In this exercise we look among 9 crystals of space group C222_1 for one with an electronic permittivity of 2.516, within 0.200. The electronic permittivity is calculated for one candidate at a time with r2SCAN in the unnamed plane-wave code.

The following table shows the band gap for each candidate, as obtained in earlier calculations.

| candidate | band gap (eV) |
|---|---|
| AlGa2AsN2 | 1.34 |
| SnO2 | 2.81 |
| SiSe2 | 2.29 |
| SiO2 | 6.33 |
| AlGa2AsP2 | 1.78 |
| SiGeO4 | 5.20 |
| SiS2 | 3.05 |
| GeSe2 | 1.50 |
| SnSe2 | 1.25 |

Since earlier results for crystals of space group C222_1 show that those with a larger band gap mostly have a lower electronic permittivity, we let the band gap guide our choice. The calculation for AlGa2AsN2, our first candidate, yields 7.726. The result lies above the target. Following the rule of thumb, we pick a crystal whose band gap is larger, namely SiGeO4 (5.20 eV), and obtain 2.469. This matches the target of 2.516, so the search stops after two runs.